Tuning the volume per atom of NiSi (Pnma) by means of the biaxial strain in the (010) plane

For NiSi (Pnma), we look for the biaxial strain in the (010) plane giving a volume per atom of 11.182 Å³, accepting results within 0.010 Å³. The calculations use LDA in CP2K. Runs are possible at -3, -2, -1 and 0 % and at no other setting.

We start at 0 %, which gives 11.463 Å³. Because stretching a crystal usually gives it more volume and the current value is too high, the workflow selects -2 % as the next setting. It returns 11.277 Å³.

Drawing a straight line through the two most recent points suggests about -3.0 %. The closest setting that can be used is -3 %, yielding 11.181 Å³. This lies within the tolerance, so the search ends.

All runs from this workflow are summarised in the following table, in order of execution.

| strain (%) | volume per atom (Å³) |
|---|---|
| 0 | 11.463 |
| -2 | 11.277 |
| -3 | 11.181 |